We go through 11 crystals that contain bromine one at a time, computing the band gap with HSE06 in the unnamed plane-wave code, until one lands within 0.10 eV of 5.32 eV. The mean atomic mass is already known for every candidate:

```
candidate                   mean atomic mass (u)
BiTeBr (P3m1)                              138.8
KBr (zinc blende)                           59.5
RbBr (CsCl type)                            82.7
CsSnBr3 (cubic perovskite)                  98.3
TlBr (Cmcm)                                142.1
Li2BrF (P4/mmm)                             28.2
RbBr (Pm-3m)                                82.7
CrBr2 (C2/m)                                70.6
KBr (CsCl type)                             59.5
AgBr (CsCl type)                            93.9
NaBr (rock salt)                            51.4
```

Earlier results for crystals that contain bromine show that those with a higher mean atomic mass mostly have a smaller band gap. This guides the choice of candidates.

Starting candidate RbBr (Pm-3m). Result: 5.17 eV.

Since the value is too low, we try CrBr2, which has a lower mean atomic mass (70.6 u). Result: 3.07 eV.

The value for CrBr2 drifts away from the target. The mean atomic mass guides the search only in part, and we proceed. We need a higher value and turn to Li2BrF, with a lower mean atomic mass of 28.2 u. It returns 6.79 eV.

From the last two results, a straight line places the target at a mean atomic mass of about 45.0 u. NaBr, with 51.4 u, lies closest and yields 5.34 eV.

That settles it. This crystal is the one sought, found after four runs.